Target: a lattice parameter b of 3.9607 Å for SiGe (C2/m), within 0.0020 Å. The setting to vary is the share of Ge replaced by Sb. All runs use PET-OMat-S in UPET 0.3.1. The search is limited to 0, 5.56, 8.33 and 16.67 %. Runs cannot be made at any other setting.

The opening run uses 16.67 %. It yields 4.0104 Å. No setting lies past the one used first. That first value was too high. The search can therefore move in one direction only. It moves to 5.56 %, which gives 3.9794 Å. The change helped but was not enough. A run further on, at 0 %, gives 3.9613 Å. That is close enough to 3.9607 Å. No further runs are needed.